### Finding the biaxial strain in the (001) plane at which SiGe5N8 (I-4) reaches a target volume per atom

At what biaxial strain in the (001) plane does SiGe5N8 (I-4) reach a volume per atom of 10.856 Å³, within 0.010 Å³? Calculations with PET-MAD-S 1.6 in UPET can answer that, as follows. Runs can be set up at -0.75, 0, +0.75 and +1.5 %, but not at any setting other than these.

A first run at 0 % comes out at 10.930 Å³.

Here it helps to recall that stretching a crystal usually gives it more volume. The value is currently too high, so the next run uses −0.75 % and gives 10.858 Å³. That is within tolerance of the target, so the search stops here.